At which share of Sn replaced by Ge does the band gap of Sn2Se3S (single layer) reach 0.9 eV, within 0.1 eV? We answer this with PBEsol+D3 calculations in GPAW 26.7.0. The crystal structures come from a prior relaxation with PBEsol. We can run calculations only at 0, 25, 50, 75 and 100 %.

A first run at 100 % returns 0.0 eV. Because the first run already sits at an extreme setting and its value is too low, the search can only move in one direction. The next run takes 50 % and yields 0.3 eV.

Continuing in the same direction, we run at 25 %, which returns 0.5 eV. We keep the direction and extend the step to 0 %. The result is 0.8 eV. The target of 0.9 eV is met within the tolerance, so no further run is needed.